Search among crystals that contain iridium for a specified mean nearest-neighbour distance

The aim is to identify which of 12 crystals that contain iridium has a mean nearest-neighbour distance of 2.494 Å, within 0.010 Å. The mean nearest-neighbour distance is calculated for one candidate at a time with PBE+D3(BJ) in VASP. The mean atomic mass is known for all candidates, as shown in the table.

```
candidate            mean atomic mass (u)
IrS2 (P6_3/mmc)                        85
NiIrCl6 (C2)                           58
TiIrBr6 (C2/c)                         90
TaIrS4 (P2/m)                          84
IrTe2 (CdI2 type)                     149
IrP4 (Immm)                            63
IrWO4 (P-6m2)                          73
Ir2Br5Cl (Amm2)                       102
TaIrTe4 (Pmn2_1)                      147
IrSe2 (CdI2 type)                     117
Ni2Ir3Si3Ge2 (Cmmm)                    92
Ir2Br3Cl3 (Pm)                         91
```

Earlier results for crystals that contain iridium show that those with a higher mean atomic mass mostly have a larger mean nearest-neighbour distance. This is used to guide the choice of candidates. The search begins with IrS2, giving 2.397 Å. To bring the value up, the next pick had a higher mean atomic mass. It was Ir2Br5Cl, whose mean atomic mass was 102 u, and the result was 2.459 Å. Joining the last two results by a straight line, the target corresponds to a mean atomic mass of approximately 112 u. The calculation for IrSe2, the nearest remaining candidate at 117 u, gave 2.491 Å. The value falls within the tolerance, so the search was stopped at this crystal.